To find out at which biaxial strain in the (001) plane the density of Al2In4As3N3 (Pmm2) equals 5.71 g/cm³ within 0.01 g/cm³, a series of PBEsol runs was made in VASP. We only have calculations at -3, -2, -1 and 0 %, so those are the settings to choose from.

We start at −3 %, which gives 5.75 g/cm³. So far the result is too high. We know that stretching a crystal usually lowers its density, so the search moves to −2 %. That run gives 5.71 g/cm³. That is within the tolerance, so the search stops here.